For 11 silver-doped crystals, the substitution energy is not yet known. The crystal that reaches 1.32 eV, within 0.10 eV, is located by calculating the candidates successively with r2SCAN in VASP 6.6.1.

The table below gives, for each candidate, the distance to the site's neighbours obtained in earlier calculations.

\begin{tabular}{lrrr}
\hline
candidate & crystal structure & defect & mean distance to neighbours (Å) \\
\hline
NaZnSb & P4/nmm & Ag-doped, cell of 24 atoms & 2.840 \\
PdTe & NiAs type & Ag-doped, cell of 32 atoms & 2.897 \\
AlRu & CsCl type & Ag-doped, cell of 32 atoms & 2.682 \\
HfTiC & Cmmm & Ag-doped, cell of 24 atoms & 2.260 \\
TaNbRu6 & P4/mmm & Ag-doped, cell of 32 atoms & 2.790 \\
CaCdAu2 & Heusler & Ag-doped, cell of 32 atoms & 3.046 \\
CdSnP2 & I-42d & Ag-doped, cell of 32 atoms & 2.492 \\
YIr2 & cubic Laves & Ag-doped, cell of 24 atoms & 2.721 \\
MgHfB4 & Pmmm & Ag-doped, cell of 24 atoms & 2.558 \\
MoN & P6\_3mc & Ag-doped, cell of 32 atoms & 2.322 \\
Mg3MoN4 & Pmn2\_1 & Ag-doped, cell of 32 atoms & 2.258 \\
\hline
\end{tabular}

For silver-doped crystals, previous results indicate that the substitution energy is mostly lower where the distance to the site's neighbours is larger. The choice of the next candidate is based on this trend.

The first candidate is Ag-doped CaCdAu2, for which the substitution energy comes out as 0.65 eV. As the result falls short of the target, the next candidate should have a smaller distance to the site's neighbours. Ag-doped PdTe, with 2.897 Å, gives 0.69 eV. Since the value is too low, Ag-doped TaNbRu6 is calculated next, its distance to the site's neighbours (2.790 Å) being smaller. The result is 0.88 eV. On a linear estimate from the two most recent results, the target corresponds to a distance to the site's neighbours near 2.542 Å. The closest remaining candidate is Ag-doped MgHfB4, at 2.558 Å. Its result is 2.48 eV. A straight line through the last two results places the target at a distance to the site's neighbours of about 2.726 Å. Of the remaining candidates, Ag-doped YIr2 comes nearest (2.721 Å), and it gives 1.25 eV. The search thus ends with this crystal, whose value matches the target of 1.32 eV within the tolerance.